The task is to determine the biaxial strain in the (0001) plane that brings the in-plane stress of MoSe2 (P6_3/mmc) to -1.7 GPa ± 0.3 GPa, by calculations with LDA in CP2K. The accessible settings are limited to -1.5, -0.75, +0.75 and +1.5 %.

Run one is made at -1.5 % and gives -3.6 GPa.

The current result is too low, and more stretching needs more tensile stress. This points to -0.75 % as the next setting. The run there gives -1.8 GPa. The search ends here, after two runs. The result is within the tolerance.